At which strain along [0001] under uniaxial stress does the volume per atom of TaAl10Cu (R-3) come to 16.00 Å³, within 0.01 Å³? Calculations with PET-OMat-S, carried out in UPET, are used to answer this. A run may be performed at each of the settings -2, -1, 0, +1 and +2 %, but at no other setting.

The first run, at 0 %, gives 16.12 Å³.

It is known that stretching a crystal usually gives it more volume. As the value so far is too high, the next setting lies on the side this indicates, and the run at -2 % gives 16.00 Å³. This result is acceptable within the tolerance, which ends the search.